## The strain along [001] under uniaxial stress at which InN (rock salt) reaches a target volume per atom

We determine the strain along [001] under uniaxial stress for which the volume per atom of InN (rock salt) equals 12.65 Å³ within 0.01 Å³, and we do so by running PBEsol calculations in VASP 6.6.1. We can only run the calculations at -0.75, 0, +0.75 and +1.5 %.

At 0 %, our first run yields 12.57 Å³. The current value is too low, and stretching a crystal usually gives it more volume. The next setting is therefore +0.75 %. It returns 12.61 Å³.

A straight line through the last two runs reaches the target at about +1.50 %. The nearest available setting is +1.5 %, which gives 12.65 Å³. This lies within the tolerance of the target, so the search ends after three runs.